The task is to find, among 8 crystals of the CsCl type that contain nickel, one with a bulk modulus of 147.47 GPa, give or take 2.00 GPa. Candidates are calculated one by one with PBE in VASP. Here are the candidates alongside their formation energy, as found in earlier calculations.

| candidate | formation energy (eV/atom) |
|---|---|
| AlNi | -0.664 |
| InNi | -0.095 |
| GaNi | -0.364 |
| MnNi | -0.049 |
| BeNi | -0.466 |
| NiSi | -0.283 |
| NiGe | -0.067 |
| TiNi | -0.354 |

Earlier results for crystals of the CsCl type that contain nickel show that those with a higher formation energy mostly have a lower bulk modulus, which helps to guide the choice.

The first candidate is NiSi, with a bulk modulus of 171.90 GPa. Since the value is above the target, a crystal with a higher formation energy comes next. MnNi, whose formation energy is -0.049 eV/atom, yields 147.73 GPa. With that result, the search has found its crystal, after two runs.